This search covers 9 crystals of three elements. The target is an exciton binding energy of 0.99 eV, within 0.02 eV. HSE06+BSE calculations in VASP are run for one candidate at a time. The crystal structures were relaxed beforehand with r2SCAN.

Earlier calculations give the refractive index at 589 nm with excitons for every candidate. The following table lists them.

| candidate | refractive index at 589 nm, with excitons |
|---|---|
| Ba2GeO4 (I4/mmm) | 2.1 |
| MgCN2 (P6_3/mmc) | 1.9 |
| CaPb3F8 (Pm-3m) | 1.9 |
| MoPbO4 (I4_1/a) | 2.5 |
| Ba2ZrO4 (I4/mmm) | 2.1 |
| SrMgC4 (Cmmm) | 2.0 |
| NbGaO4 (P2/c) | 2.4 |
| ScVO4 (I4_1/a) | 2.4 |
| Ca2Cl3F (Pmn2_1) | 1.8 |

Earlier results indicate a rule for crystals of three elements. Those with a higher refractive index at 589 nm with excitons mostly show a smaller exciton binding energy. The search relies on this rule.

Candidate one is MoPbO4. Its calculated exciton binding energy is 0.52 eV.

The result falls short of the target. So we choose SrMgC4, whose refractive index at 589 nm with excitons is lower at 2.0. Its result is 0.59 eV.

The target is higher than this result. A candidate with a lower refractive index at 589 nm with excitons is therefore chosen. Ca2Cl3F, at 1.8, gives 0.99 eV.

This matches the target of 0.99 eV within the tolerance. It is the crystal that was sought.